The aim is to find the strain along [001] under uniaxial stress that gives GeO2 (rutile) a volume per atom of 9.664 Å³, to within 0.005 Å³. We run calculations with PBE in GPAW to find it. Only the following settings are possible for the runs: -4.5, -3, -1.5 and 0 %.

The first result, at -3 %, is 9.696 Å³. The result was too high, so the setting had to change. From physics, stretching a crystal usually gives it more volume. This points to -4.5 %, which gave 9.662 Å³. This is within the tolerance, and the search is finished.